We sought the pressure at which the band gap of HfTiS4 (P-4m2) reaches 0.241 eV, within 0.006 eV. The band gap was calculated with PBE in the unnamed code. Only 0, 4, 8 and 12 GPa are available as settings for the runs.

The run at 0 GPa gives 0.273 eV. The first run, at one end of the range of settings, gave a value above the target. All remaining settings lay on one side of it. We therefore ran 4 GPa next, which gave 0.260 eV. From a straight line through the last two results, the target lies at about 9.8 GPa. At 8 GPa, the closest setting, the value is 0.243 eV. The target was 0.241 eV, and this result is within the tolerance. The search ended after three runs.

The following table gives every run, in the order in which it was carried out.

```
pressure (GPa)  band gap (eV)
0                       0.273
4                       0.260
8                       0.243
```